The question here is which of 11 crystals that contain germanium has a bulk modulus of 201.1 GPa, within 6.0 GPa. The bulk modulus is calculated for one candidate at a time with PBEsol in GPAW.

From earlier calculations, the volume per atom is available for every candidate. These values appear in the table that follows.

| candidate | volume per atom (Å³) |
|---|---|
| Si2Ge (P-3m1) | 21.00 |
| NbCoGe (half-Heusler) | 14.98 |
| TiTaGe2 (Pmm2) | 16.08 |
| SiGeSn2O8 (Cmmm) | 10.36 |
| TiWGe (P-62m) | 15.45 |
| Ag2GeTe3 (Cmc2_1) | 30.15 |
| RbGeI3 (cubic perovskite) | 40.07 |
| TiTaGe2 (P4mm) | 16.17 |
| SiGe (P6_3/mmc) | 21.40 |
| Si11Ge (Pmm2) | 20.34 |
| Li2CdGe (Heusler) | 16.06 |

The choice of the next candidate draws on earlier results for crystals that contain germanium: there, a larger volume per atom mostly accompanies a lower bulk modulus.

With Li2CdGe as the first candidate, the result is 45.5 GPa. Since the value is too low, a crystal with a smaller volume per atom is chosen next. This is SiGeSn2O8, with 10.36 Å³, and it gives 229.3 GPa. Next comes NbCoGe, chosen for its larger volume per atom of 14.98 Å³ because the last result was too high, and it yields 198.9 GPa. This crystal is therefore the one that was sought.